Mg2ZnO3 (Immm): finding the thickness of a film with (001) faces that gives the wanted ionisation energy

Goal: an ionisation energy of 4.564 eV for Mg2ZnO3 (Immm), within 0.002 eV, by adjusting the thickness of a film with (001) faces. Calculations: LDA, CP2K. Structure relaxation was done earlier with PBE, and I kept those structures here. I have 4.5, 9.1, 13.6 and 18.2 Å to choose from when setting up runs, and nothing in between.

I began with 13.6 Å and got 4.570 eV. The value is above the target. To see which direction lowers it, I ran 9.1 Å next and got 4.565 eV. That is close enough to 4.564 eV, so I ended the search here.